# Tuning the phonon-limited electron mobility at 300 K normal to the strained plane of CsAu (CsCl type) by biaxial strain in the (110) plane

At which biaxial strain in the (110) plane does the phonon-limited electron mobility at 300 K normal to the strained plane of CsAu (CsCl type) reach 140.41 cm²/(V s), within 3.00 cm²/(V s)? PBEsol calculations in Quantum ESPRESSO answer this. For the mobility, the bands were fitted to HSE06 in VASP, and the electron–phonon couplings come from a GGA in Quantum ESPRESSO. The answer is limited to the computed settings, which are -2.4, -1.2, 0, +1.2 and +2.4 %.

Starting at 0 %, the run gives 163.01 cm²/(V s).

This is too high, and one run does not show which way to go, so a second run is made at -2.4 %. It gives 198.09 cm²/(V s).

By linear estimate from the last two runs, the target lies near +1.5 %. The run at +1.2 %, the closest setting available, gives 156.11 cm²/(V s).

A linear estimate through the last two points gives about +2.5 %, so the next run is at +2.4 %. It yields 140.10 cm²/(V s).

This satisfies the tolerance. No more settings are tried.